Locating a crystal of a given band gap among crystals that contain zinc

Which of 14 crystals that contain zinc reaches a band gap of 1.14 eV within 0.07 eV? We answer this by calculating each candidate in turn with LDA in CP2K 2026.2.

For every candidate, we know the mean atomic mass in advance, as the table shows.

| candidate | structure | mean atomic mass (u) |
|---|---|---|
| MgZn3O4 | Cm | 35.6 |
| Zn5HgSe6 | Pm | 83.4 |
| ZnPbSe2 | P3m1 | 107.6 |
| MgZnAl4O8 | F-43m | 23.3 |
| KZnSb | P6_3mc | 75.4 |
| ZnCd2HgTe4 | Pm | 125.1 |
| MgZnO2 | P-6m2 | 30.4 |
| ZnHg3Se2S2 | P3m1 | 111.2 |
| Zn4Se3S | P4/mmm | 66.3 |
| MgZnCdS3 | C222_1 | 49.7 |
| ZnAlGaSiAs4 | I-4 | 61.2 |
| Zn5Se2S3 | Cm | 58.1 |
| ZnCu | R-3m | 64.5 |
| Zn2IBr3 | P-6m2 | 82.9 |

Among crystals that contain zinc, a higher mean atomic mass mostly goes with a smaller band gap, according to earlier results. The search uses this to pick the next candidate.

ZnCd2HgTe4 comes first and gives 0.38 eV.

Too low. The next candidate, ZnPbSe2, has a lower mean atomic mass (107.6 u) and yields 0.30 eV.

With ZnPbSe2, the value moves away from the target despite the rule of thumb. The mean atomic mass is thus not the only factor, and we go on. Since the value lies below the target, we choose a lower mean atomic mass and calculate Zn5HgSe6 (83.4 u), which gives 0.57 eV.

From a linear estimate, the target lies at a mean atomic mass of about 32.3 u. Among the candidates left, MgZnO2 is closest with 30.4 u, giving 1.14 eV.

That matches the target of 1.14 eV, and the search stops after four runs.